Among 9 crystals that contain germanium, I searched for one whose minimum direct gap equals 1.10 eV to within 0.07 eV, using r2SCAN calculations in VASP, one candidate at a time. For reference, the candidates and their volume per atom, known from earlier calculations, are:

```
candidate   structure  volume per atom (Å³)
CdAg2GeS4      Pmn2_1                  23.0
HfGe2N4            Pm                  13.8
Sc3Ge2N3O4      I-4m2                  10.6
Zr2SiGeO8        Imm2                  10.7
Si2Ge           P-3m1                  20.9
WGeO4            P2/c                  14.0
HfGeO4           Cmmm                  10.9
Si3GeO8           P-4                  15.1
Sr6GeO8         Fm-3m                  16.9
```

For crystals that contain germanium, earlier calculations show that the minimum direct gap mostly falls as the volume per atom rises: a larger volume per atom usually comes with a smaller minimum direct gap. This guided my choice.

Starting with Si3GeO8, I obtain 5.92 eV.

Since the result exceeds the target, the next candidate has a larger volume per atom. I took CdAg2GeS4 (23.0 Å³) and obtained 1.06 eV.

This crystal is therefore the one I was looking for.